Our goal is a density of 9.274 g/cm³ for MnFeNi6 (P4/mmm), within 0.020 g/cm³, and the setting we can change is the pressure. We find it by running PBEsol calculations in VASP 6.6.1. To answer this, we work with a short list of settings: 0, 2, 4 and 8 GPa. No other settings can be used for the runs.

The search starts at 0 GPa, where the result is 8.965 g/cm³. Let us use what we know from physics. The current value is too low, and pressure raises the density. That points us toward 2 GPa, and the calculation gives 9.049 g/cm³. A linear estimate from the last two runs puts the target at about 7.4 GPa. The nearest setting we can use is 8 GPa, which gives 9.287 g/cm³. This is close enough to the target of 9.274 g/cm³, so the search ends after three runs.